## Finding the share of Sb replaced by As that gives Al4BSb5 (Imm2) a chosen transverse speed of sound

The goal is the share of Sb replaced by As at which Al4BSb5 (Imm2) has a transverse speed of sound of 2.497 km/s, to within 0.060 km/s. Each run uses SevenNet-0 in SevenNet 0.13.0. Runs are possible only at 40, 60, 80 and 100 %.

A first calculation at 100 % gives 2.953 km/s. The result is too high, and the first run sat at the edge of the range. So only one direction is left. Running 60 % gives 2.616 km/s.

Assuming a straight line through the last two runs, the target falls at about 46 %. The nearest setting, 40 %, gives 2.325 km/s. The search ends without a match. The target, 2.497 km/s, lies between the results for 40 % and 60 %, and both miss the tolerance. Closest: 60 %, giving 2.616 km/s. Linear interpolation puts the target near 52 %.